The task is to determine at which biaxial strain in the (001) plane the mean nearest-neighbour distance of TaW7 (C2/m) comes to 2.709 Å within 0.002 Å. Each run is a PBEsol calculation in VASP 6.6.1. Only the settings -2.25, -1.5, -0.75 and 0 % are open to calculation, so the search proceeds over this list alone.

We begin at −2.25 % and obtain 2.675 Å.

At this stage the value is too low. It is known that stretching a crystal usually moves its atoms apart, and so the setting −0.75 % should bring the value closer to the target. The run gives 2.709 Å.

This is within the tolerance of the target, so the search ends here.